Here we ask which of 13 crystals that contain indium comes within 0.100 eV/atom of a formation energy of −2.491 eV/atom. Calculations with PBE in CP2K are run for one candidate after another. For each candidate, the volume per atom is already known from earlier calculations. The values are collected in the following table.

| candidate | structure | volume per atom (Å³) |
|---|---|---|
| ZnIn2PbO6 | P-6m2 | 13.87 |
| AlIn4Sb2As3 | Cm | 31.12 |
| Al2GaIn2SbAs4 | Cm | 27.36 |
| Al2In5As3P4 | R3m | 26.20 |
| AlIn3Sb3N | Pmm2 | 29.04 |
| Ga2In2SbP3 | Cmm2 | 26.05 |
| Al3In4As7 | C2 | 26.92 |
| ScInSi2O7 | C2 | 12.14 |
| Al3In2Sb2N3 | Cm | 19.23 |
| AlIn3As3P | Pm | 27.29 |
| In5Ag4Sn3 | Cm | 23.90 |
| GaIn5SbP5 | P3m1 | 27.33 |
| Ga5InSb2As4 | Pm | 26.99 |

When choosing among crystals that contain indium, it helps that a larger volume per atom has mostly gone with a higher formation energy in earlier results for such crystals. We let this guide the search.

1. Starting with AlIn3Sb3N, we find a formation energy of 0.106 eV/atom.
2. The value lies above the target, so we turn to ScInSi2O7, whose volume per atom of 12.14 Å³ is smaller. It comes out at −2.635 eV/atom.
3. From a straight line through the previous two results, the target should sit at a volume per atom near 13.03 Å³. The best match left is ZnIn2PbO6, whose volume per atom is 13.87 Å³, and it gives −1.083 eV/atom.

At this point the search has run out of candidates. Based on what we have computed and on the rule we followed, a crystal with a volume per atom between 12.14 Å³ and 13.87 Å³ is what we need, yet no untried candidate has one. Of everything computed in three runs, ScInSi2O7 came closest with −2.635 eV/atom.